This section looks for the biaxial strain in the (0001) plane that gives Al2AsP (R3m) a band gap of 0.954 eV, within 0.020 eV. All runs use LDA in SIESTA 5.4.2. These calculations start from structures relaxed with PBE. Calculations are available only at -3, -2, -1 and 0 %.

The first run is at 0 %. It gives 1.263 eV. The first run used an extreme setting. Its value was too high. Only settings on one side remain. The next run uses −2 %. It gives 1.069 eV. A linear estimate gives about −3.2 %. The run is made at −3 %, as close as the settings allow. The result is 0.940 eV. The tolerance is met. The search took three runs in total.